Which pressure gives Ba2TaAlSe6 (P4/mmm) the mean nearest-neighbour distance we want?

The task is to find the pressure at which Ba2TaAlSe6 (P4/mmm) has a mean nearest-neighbour distance of 2.7141 Å, within 0.0020 Å. I use PBE in VASP for the calculations. You can choose among 0, 1, 2 and 3 GPa, since these are the settings at which runs can be done.

The first calculation is at 0 GPa. It gives 2.7371 Å. With the value too high, I look at what we know: pressure usually brings the atoms closer together. This points me to 1 GPa, and that run gives 2.7255 Å.

A straight line through the last two runs reaches the target at about 2.0 GPa. The nearest setting available is 2 GPa, and it gives 2.7145 Å. This is within the tolerance of the target, so I stop here after three runs.